The question was what biaxial strain in the (111) plane brings the mean nearest-neighbour distance of BeSe (zinc blende) to 2.206 Å, give or take 0.003 Å. I searched for the answer with GFN1-xTB in tblite. The settings available to me are -3, -2, -1 and 0 %, and nothing in between.

My first run, at 0 %, gave 2.227 Å. The value so far was too high. Since stretching a crystal usually moves its atoms apart, I knew which side to go to, and the next run at −1 % gave 2.212 Å. I was heading the right way but hadn't reached the target, so I tried −2 % next. The result was 2.196 Å. I ended without a setting that works. −2 % and −1 % are adjacent settings whose results bracket 2.206 Å, yet both miss the tolerance. −1 % comes closest at 2.212 Å, and interpolating linearly puts the target near −1.4 %.